The pressure at which the band gap of Sc2O3 (R-3c) equals 6.145 eV, to within 0.004 eV, is found by calculations in VASP 6.6.1 with HSE06. The structures used here are those relaxed with PBEsol. Runs can be carried out at 0, 2, 4 and 6 GPa and at no other setting.

At 2 GPa, the first run yields 6.093 eV. This is too low. One run does not show which way to go, so a second run is made at 0 GPa. It gives 6.063 eV.

From the last two runs, a straight line puts the target near 5.5 GPa. Taking the closest setting, 6 GPa, gives 6.144 eV. This meets the target 6.145 eV within the tolerance. The search ends, having taken three runs.